## Finding the biaxial strain in the (100) plane at which WO3 (P4/nmm) reaches a target density

Using r2SCAN in the unnamed code, we search for the biaxial strain in the (100) plane at which the density of WO3 (P4/nmm) equals 6.907 g/cm³ within 0.006 g/cm³. In this exercise, calculations are limited to -1.5, -1, -0.5 and 0 %.

We start at −1 % and get 6.986 g/cm³. At this point the result is too high, and stretching a crystal usually lowers its density. The search therefore continues with 0 %, which yields 6.904 g/cm³. That meets the target of 6.907 g/cm³ within the tolerance, and the search ends. By interpolation, the setting for exactly 6.907 g/cm³ is about −0.037 %.